Finding the biaxial strain in its plane at which WTeS (single layer) reaches a target band gap

Calculations with PBE in CP2K determine at which biaxial strain in its plane the band gap of WTeS (single layer) reaches 0.844 eV within 0.020 eV. Calculations are available only at -1, -0.5, 0, +0.5 and +1 %.

A first run at 0 % gives 1.056 eV. This exceeds the target, and a single point does not show which way to move. A run at -0.5 % gives 1.146 eV. From a straight line through the last two results, the target lies at about +1.18 %. We run at +1 %, the nearest setting available, and obtain 0.857 eV. The target of 0.844 eV is thus met within tolerance, after three runs.